This search looks for a crystal with an electron–phonon coupling constant of 0.343, within 0.010, among 9 crystals of space group Amm2 that contain nitrogen. Each candidate in turn gets an r2SCAN calculation in the unnamed plane-wave code. Earlier calculations provide the following values of the Drude plasma energy for the candidates.

| candidate | Drude plasma energy (eV) |
|---|---|
| NbW2CN2 | 4.382 |
| TiTaNbN3 | 3.156 |
| TaW2CN2 | 4.308 |
| Ta2WN3 | 4.269 |
| VW2CN2 | 4.345 |
| Nb3CN2 | 3.494 |
| V3CN2 | 3.282 |
| Ta3CN2 | 3.743 |
| TiTa2N3 | 3.269 |

The search draws on earlier results for crystals of space group Amm2 that contain nitrogen, which show that a higher Drude plasma energy mostly comes with a larger electron–phonon coupling constant. For the first candidate, NbW2CN2, the calculation yields an electron–phonon coupling constant of 0.579. Too high, so we turn to Nb3CN2, whose Drude plasma energy of 3.494 eV is lower. It gives 0.339. This crystal is the one the search looks for, so the search ends here.